Here we search 10 crystals of space group P-4m2 for a shear modulus of 37.5 GPa. The tolerance is 2.0 GPa. We calculate one candidate after the other with SevenNet-0 in SevenNet.

From earlier calculations, each candidate has a known mean nearest-neighbour distance. The table collects them.

```
candidate      mean nearest-neighbour distance (Å)
NbCo3Rh3W                                   2.6274
ScGaCuC2                                    2.2147
HfTaO4                                      2.0452
TiAl2Co2Ni                                  2.3978
ZrHf2Si4SnO16                               1.7243
TaSiC2                                      1.9562
Nb6CoRh                                     2.6158
InBP2                                       2.1558
Ca2MnFeSi2                                  2.5760
CuBiTe2                                     2.7206
```

Among crystals of space group P-4m2, a larger mean nearest-neighbour distance mostly goes with a lower shear modulus, according to earlier results. That helps us pick the next candidate. Our first calculation is for CuBiTe2. It gives 4.5 GPa. That is too low. So next we pick a crystal with a smaller mean nearest-neighbour distance: ScGaCuC2, at 2.2147 Å. It gives 38.9 GPa. So the search ends here, after two runs. This is the crystal we wanted.